We seek the biaxial strain in the (001) plane for which the strain normal to the plane of In2CdSe4 (I-42m) equals 1.3 % within 0.3 %. The calculations are done with PBEsol using GPAW 26.7.0. Runs were possible only at the settings -2.4, -1.2, +1.2 and +2.4 %.

A first calculation at +2.4 % returns -2.8 %. The value obtained so far is too low. Since a crystal that is stretched in a plane usually gets thinner across it, the search moves to +1.2 %. This run gives -1.4 %. A linear estimate from the last two points puts the target near -1.1 %. We run at -1.2 %, the closest setting available. The result is 1.4 %. This is close enough to the target value of 1.3 %. The search therefore ends.